The aim is to find the share of N replaced by P at which the mean nearest-neighbour distance of BN (wurtzite) equals 1.6971 Å, within a tolerance of 0.0200 Å. The calculations use MACE-MPA-0 in MACE. The set of settings at which calculations were possible is limited to 0, 33.3, 83.3 and 100 %.

The search begins at 0 %, where the value obtained is 1.5600 Å. A value that is too low at an extreme setting leaves only one direction open. Accordingly, 83.3 % was examined next, and it gave 1.8428 Å. The last two results, joined by a straight line, indicate a setting of about 40 %. The next run uses the closest available value, 33.3 %, and gives 1.6893 Å. Since this agrees with the target of 1.6971 Å to within the tolerance, the search concludes after three runs.